A target volume per atom among crystals of three elements

We search 11 crystals of three elements for a volume per atom of 11.931 Å³ within 0.600 Å³, calculating each candidate separately with rev-vdW-DF2 in CP2K 2026.2. We already know the mean atomic mass of every candidate, as the following table shows.

```
candidate  structure  mean atomic mass (u)
Si2GeC2          R3m                    31
TiSi2O6         C222                    22
Si5Ge2Sn        P3m1                    51
AlPN2           C2/m                    21
AlMoB           Cmcm                    45
AuBS2          I-42d                    68
InAlN2          P3m1                    42
WMoSe4         P-6m2                    99
Si6SnC         P-42m                    37
GeBi2Te4       I-4m2                   143
Sn2SeS        Pmn2_1                    87
```

This trend holds for crystals of three elements in earlier results: as the mean atomic mass gets higher, the volume per atom mostly gets larger. It guides which candidate comes next.

The first candidate is Si2GeC2, with a volume per atom of 12.730 Å³. To bring the value down, the next candidate is TiSi2O6, with a lower mean atomic mass of 22 u. It gives 15.769 Å³. The result for TiSi2O6 moves away from the target, against the rule of thumb, so the mean atomic mass is not all that counts. To bring the value down, the next candidate is AlPN2, with a lower mean atomic mass of 21 u. It gives 12.449 Å³. This crystal meets the target, and the search ends.